We used VASP with PBE to work out which pressure gave Si4Ge5Sn2C (Cm) a lattice parameter c of 6.86 Å, allowing 0.01 Å either way. Only the settings 0, 2, 4 and 6 GPa are admissible for the calculations.

The first run, at 0 GPa, gave 6.92 Å. At this point the value was too high. We knew that pressure usually shortens the lattice parameters, so we moved to 2 GPa, which gave 6.86 Å. That was within the tolerance, so we stopped there.